In this example we ask at which strain along [010] under uniaxial stress the density of W4TeSe7 (Cm) reaches 9.53 g/cm³, within 0.01 g/cm³. We answer the question with calculations using PBE+D3(BJ) in VASP 6.6.1. In the present case, a calculation can be run at -0.8, 0, +0.8 and +1.6 % only.

The first run, at 0 %, gives 9.58 g/cm³.

The value so far is too high. We know that stretching a crystal usually lowers its density, so the next setting to try is +0.8 %. It gives 9.53 g/cm³.

The result meets the target of 9.53 g/cm³ within the tolerance, and no further runs are needed.